**Finding the biaxial strain in the (11-20) plane that gives NiO (R-3m) a target volume per atom**

A volume per atom of 9.35 Å³, within 0.03 Å³, is targeted for NiO (R-3m) by varying the biaxial strain in the (11-20) plane. All runs were made in LAMMPS 22 Jul 2025 with rigid-ion Morse. Apart from -2.4, -1.2, 0, +1.2 and +2.4 %, no settings are accessible to the runs.

The first run, at 0 %, gives 9.19 Å³. The value so far is too low. Since stretching a crystal usually gives it more volume, the next run uses +1.2 %, which gives 9.34 Å³. This falls within the tolerance, so the search is complete after two runs.